Calculations with r2SCAN, carried out in the unnamed plane-wave code for one candidate after another, are used to find which of 12 films that contain silicon has a work function of 4.779 eV within 0.040 eV. As a starting point, the mean nearest-neighbour distance of each candidate is taken from earlier calculations and shown in the table.

| candidate | crystal structure | film | mean nearest-neighbour distance (Å) |
|---|---|---|---|
| RuSi(001) | P2_13 | 21.3 Å | 2.3832 |
| NbSiC2(11-20) | R3m | 9.6 Å | 1.9068 |
| CoIrSiGe(100) | P2_1 | 9.4 Å | 2.3643 |
| WMo2Si6(001) | C222 | 6.6 Å | 2.5164 |
| TiNiSi(001) | Pnma | 10.4 Å | 2.3794 |
| ZrTi2Ta3Si6(100) | – | 10 Å, Zr at the surface | 2.5827 |
| HfSi(100) | – | 14 Å, Hf at the surface | 2.5616 |
| MoSiC2(11-20) | P6_3mc | 6.2 Å | 1.8636 |
| BaPt4Si4(100) | I4/m | 12.7 Å | 2.4717 |
| NbSiAs(100) | P4/nmm | 10.4 Å | 2.5781 |
| Ti2CoNi2Si4(11-20) | P3m1 | 5.8 Å | 2.2896 |
| NiPdSiGe(100) | Pmn2_1 | 10.0 Å | 2.3343 |

Among films that contain silicon, a larger mean nearest-neighbour distance has mostly gone together with a smaller work function in earlier results, and the search makes use of this.

We begin with NbSiAs(100), which gives 4.475 eV. Being too low, the value points to a smaller mean nearest-neighbour distance. Accordingly, BaPt4Si4(100) (2.4717 Å) is calculated next, giving 4.178 eV. The result for BaPt4Si4(100) moved away from the target, against the rule of thumb, so the mean nearest-neighbour distance is evidently not all that counts. The search therefore continues. With the last value too low, Ti2CoNi2Si4(11-20) is taken next, as its mean nearest-neighbour distance (2.2896 Å) is smaller. The calculation yields 4.417 eV. Below the target as it is, this result calls for a crystal with a smaller mean nearest-neighbour distance. The choice falls on NbSiC2(11-20), with 1.9068 Å, which gives 3.944 eV. Contrary to the rule of thumb, NbSiC2(11-20) lies further from the target than the previous candidate. The mean nearest-neighbour distance alone does not decide the outcome, and the search goes on. Since the value falls short of the target, the search moves to MoSiC2(11-20), whose mean nearest-neighbour distance of 1.8636 Å is smaller. Its result is 4.763 eV. With this result inside the tolerance, the search among the crystals stops here.